The question is at which biaxial strain in the (0001) plane the mean nearest-neighbour distance of AlInO3 (R3c) reaches 1.9579 Å, within 0.0020 Å, and PBEsol calculations in VASP are used to find it. Runs are only possible at -2, -1, 0, +1 and +2 %, so the answer has to come from one of those settings.

The first run, at 0 %, gives 1.9350 Å. Because stretching a crystal usually moves its atoms apart, a result that is too low points toward +1 %. Running that setting gives 1.9458 Å. A straight line through the last two runs reaches the target at about +2.1 %. The nearest available setting is +2 %, which gives 1.9570 Å. That meets the target within the tolerance, so we can stop here.

Putting the runs together in the order they were made gives the following table.

| strain (%) | mean nearest-neighbour distance (Å) |
|---|---|
| 0 | 1.9350 |
| 1 | 1.9458 |
| 2 | 1.9570 |